### Search among films with (10-10) faces by surface energy

Using LAMMPS 22 Jul 2025 and EAM, the surface energy of 11 films with (10-10) faces is calculated one candidate at a time until a value of 0.7 J/m² within 0.1 J/m² is found. Values of mean nearest-neighbour distance from earlier calculations are available for all candidates. They are given below.

| candidate | crystal structure | film | mean nearest-neighbour distance (Å) |
|---|---|---|---|
| Ag2Au7(10-10) | P-31m | 8.6 Å | 2.7483 |
| Al2Cu(10-10) | P-3m1 | 9.8 Å | 2.6427 |
| TaW2(10-10) | P-3m1 | 7.9 Å | 2.7134 |
| CoAg(10-10) | R-3m | 6.3 Å | 2.5405 |
| NiAu(10-10) | R-3m | 6.5 Å | 2.5307 |
| Cu5W(10-10) | P6_322 | 7.7 Å | 2.4907 |
| Al(10-10) | hcp | 9.9 Å | 2.7298 |
| Pd(10-10) | P6_3/mmc | 7.1 Å | 2.6752 |
| NiPd(10-10) | R-3m | 5.4 Å | 2.5303 |
| Cu2Ag(10-10) | P-3m1 | 9.3 Å | 2.5417 |
| Ag(10-10) | P6_3/mmc | 10.2 Å | 2.8613 |

A trend is known from earlier results for films with (10-10) faces: a larger mean nearest-neighbour distance mostly goes with a lower surface energy. It is applied here to guide the choice.

Calculation of the first candidate, Cu5W(10-10), yields 2.1 J/m².

With the result too high, Ag2Au7(10-10) is calculated next, as its mean nearest-neighbour distance of 2.7483 Å is larger. The value obtained is 1.1 J/m².

By linear estimate, the target corresponds to a mean nearest-neighbour distance of about 2.8513 Å. The next candidate is therefore Ag(10-10), whose mean nearest-neighbour distance is 2.8613 Å. It gives 0.7 J/m².

The target of 0.7 J/m² is met, so this is the crystal that was looked for.